The target is a band gap of 2.19 eV, with a tolerance of 0.20 eV, and the candidates are 11 crystals with the zinc-blende structure. Their band gap is calculated one by one with PBE0 in VASP 6.6.1.

For all candidates the mean atomic mass is available in advance, as shown below.

```
candidate  mean atomic mass (u)
InP                       72.90
ZnS                       48.72
PbTe                     167.40
CdTe                     120.00
MgSe                      51.64
MgS                       28.18
MgO                       20.15
MgTe                      75.95
NaI                       74.95
RbBr                      82.69
BaTe                     132.47
```

Earlier results suggest a useful rule for crystals with the zinc-blende structure: where the mean atomic mass is higher, the band gap is mostly smaller. The search followed this rule in choosing candidates.

The first calculation is made for MgTe and gives 3.86 eV. Since the result lies above the target, the next candidate should have a higher mean atomic mass. This is CdTe, with 120.00 u, and its calculation gives 2.09 eV. This crystal therefore meets the target of 2.19 eV, and no further candidates need to be examined.